The aim here is to find the share of Ni replaced by Pd that gives FeCo2Ni5 (Pm) a maximum atomic spin moment of 2.64 μB, within 0.04 μB. I ran the calculations with PBEsol in GPAW. Runs can be done at 0, 40, 60, 80 and 100 % and at no other setting.

At 0 %, the first run gave 2.56 μB. Starting from the extreme setting gave a result below the target, so there was only one direction left to go. I moved to 40 %, and the result was 2.75 μB. This search ended without a match. 0 % and 40 % are next to each other among the available settings, and their results enclose 2.64 μB, yet both fall outside the tolerance. I record 0 % as the closest, with 2.56 μB. Interpolating linearly between them puts the target at about 17 %.